### Density of Al4As3P (P-43m) as a function of share of As replaced by Sb

At what share of As replaced by Sb does the density of Al4As3P (P-43m) reach 3.4 g/cm³, within 0.1 g/cm³? Calculations with PBEsol in Quantum ESPRESSO answer this. We may pick from 0, 33.3, 66.7 and 100 %. No other setting can be run.

Run one is at 100 %. It yields 3.9 g/cm³. Because the first run sat at the end of the range and came out too high, only one side can be searched. 33.3 % is tried next. It yields 3.6 g/cm³. Right direction, too short a step. We go on to 0 % and get 3.4 g/cm³. The result matches 3.4 g/cm³ within the tolerance. We stop here.